Selecting by formation energy among crystals of space group Cm

My question here is which of 11 crystals of space group Cm reaches a formation energy of −2.85 eV/atom, with a tolerance of 0.10 eV/atom. I answered it by calculating candidates one after another with PBEsol in SIESTA. From earlier calculations, the mean nearest-neighbour distance of each candidate is already known. I list these values in the following table.

```
candidate,mean nearest-neighbour distance (Å)
Lu3GaO6,2.06
AlGaIn2SbAs3,2.56
Si3Ge3PbC,2.16
InAuSn,2.85
LaScTa2O8,1.97
Hf2SnPb3O9,2.12
ZnHgSe2,2.51
Ti3Ta2CN4,2.15
Al4GaSb4As,2.60
VW2MoO10,1.88
K3TaNb2O9,2.10
```

My choice is guided by earlier results for crystals of space group Cm, in which those with a larger mean nearest-neighbour distance mostly also show a higher formation energy.

The first candidate is Ti3Ta2CN4, with a formation energy of −1.41 eV/atom. Since the value exceeds the target, the next candidate should have a smaller mean nearest-neighbour distance. I chose LaScTa2O8 (1.97 Å) and obtained −3.39 eV/atom. From the last two results, a linear estimate gives a mean nearest-neighbour distance of about 2.02 Å for the target. The candidate left with the closest mean nearest-neighbour distance is Lu3GaO6 (2.06 Å), and it gives −3.20 eV/atom. Since the value falls short of the target, the next candidate should have a larger mean nearest-neighbour distance. I chose Hf2SnPb3O9 (2.12 Å) and obtained −2.36 eV/atom. A straight line through the last two results puts the target at a mean nearest-neighbour distance of about 2.08 Å. Of the remaining candidates, K3TaNb2O9 comes nearest, at 2.10 Å, and it gives −2.84 eV/atom. The search is over: this is the crystal that meets the target of −2.85 eV/atom.